# Target minimum direct gap of ScGaB2N4 (P-42m) and the strain along [110] under uniaxial stress that yields it

For ScGaB2N4 (P-42m), we vary the strain along [110] under uniaxial stress until the minimum direct gap matches 2.52 eV within 0.01 eV. All runs use PBEsol in VASP 6.6.1. The available settings are limited to -0.8, 0, +0.8 and +1.6 %.

A first run at 0 % gives a value of 2.49 eV.
This is too low, and a single run does not show which way to go, so we add a run at +1.6 %. It gives 2.54 eV.
The last two runs define a straight line that meets the target at about +0.96 %. We therefore calculate at +0.8 %, the nearest option, which gives 2.52 eV.
This lies within the tolerance of the target, and the search ends here.